**A survey of films that contain sulfur for a prescribed ionisation energy**

Among 12 films that contain sulfur, a crystal is sought with an ionisation energy of 3.661 eV, within a tolerance of 0.100 eV. The ionisation energy of each candidate is calculated in turn with PBEsol, using Quantum ESPRESSO. Earlier calculations provide the mean nearest-neighbour distance for every candidate, as given in the following table.

```
candidate         crystal structure                    film  mean nearest-neighbour distance (Å)
BaS(110)                  rock salt                  11.2 Å                                3.069
Si3SO5(110)                       –  11 Å, S at the surface                                1.656
Sc2SeSO(11-20)               P6_3mc                   3.6 Å                                2.227
Ti4SO7(100)                       –  12 Å, S at the surface                                1.871
NaS(10-10)                    P-62m                  17.6 Å                                2.465
Cd2SeS(11-20)                  P3m1                   8.4 Å                                2.508
Zn3CdHgS5(11-20)                R3m                   3.9 Å                                2.282
NaBiS2(11-20)                     –  8 Å, Bi at the surface                                2.628
CaPbS2(11-20)                  R-3m                   8.1 Å                                2.716
Zr2HfS6(10-10)                P-3m1                   8.1 Å                                2.436
Mg2SeS(11-20)                  R-3m                   7.5 Å                                2.483
CdHg2S3(11-20)                 P3m1                   8.3 Å                                2.471
```

In earlier results for films that contain sulfur, the mean nearest-neighbour distance and the ionisation energy mostly move in opposite directions, those with a larger mean nearest-neighbour distance having a lower ionisation energy. This serves as a guide to the choice. The first candidate is Cd2SeS(11-20), for which the ionisation energy comes out as 5.970 eV. Being too high, this value points to a crystal with a larger mean nearest-neighbour distance. BaS(110), with 3.069 Å, is calculated next and gives 3.748 eV. This identifies the crystal sought, and the search concludes after two runs.